Using PBE in CP2K, runs at several settings of biaxial strain in the (001) plane are made until the density of SiGe4Sn (Imm2) lies within 0.010 g/cm³ of 4.812 g/cm³. Runs can be done only at -2, -1, 0, +1 and +2 %.

To begin, 0 % is tried, giving 4.748 g/cm³. The value so far is too low. Since stretching a crystal usually lowers its density, the next setting is -2 %, which gives 4.869 g/cm³. Drawing a straight line through the last two results puts the target at about -1.1 %, so -1 % is run next and gives 4.807 g/cm³. This is within the tolerance, so the search ends here.